For Zr3HfO8 (C2/m), we vary the share of Zr replaced by Sn and calculate the mean nearest-neighbour distance with SevenNet-l3i5 in SevenNet 0.13.0 until it meets 2.0915 Å, within 0.0002 Å. Our setup supports runs at 0, 33.3, 66.7 and 100 % only.

Starting at 0 %, the calculation gives 2.1100 Å. The first run uses a setting at the end of the available range and gives a value that is too high. Only settings on one side remain, so the next run uses 33.3 %, which gives 2.0995 Å. A straight line through the last two runs reaches the target at about 59 %. The nearest available setting is 66.7 %, which gives 2.0914 Å. This lies within the tolerance of the target, so the search ends here.